# Tuning the Fermi velocity of NbC (rock salt) by biaxial strain in the (001) plane

At which biaxial strain in the (001) plane does the Fermi velocity of NbC (rock salt) reach 8.211 ×10⁵ m/s, within 0.020 ×10⁵ m/s? We answer this with PBE+SOC calculations in FLEUR MaX-R8.1. Before the calculations, each structure was relaxed using PBEsol. Only the settings -1.6, -0.8, 0, +0.8 and +1.6 % are available for runs.

Starting at −1.6 % gives 8.293 ×10⁵ m/s. The first result, taken at an end of the range, was too high. This leaves only one direction open. Running with −0.8 % gives 8.215 ×10⁵ m/s. The deviation from the target of 8.211 ×10⁵ m/s is within the tolerance, so no further runs are needed.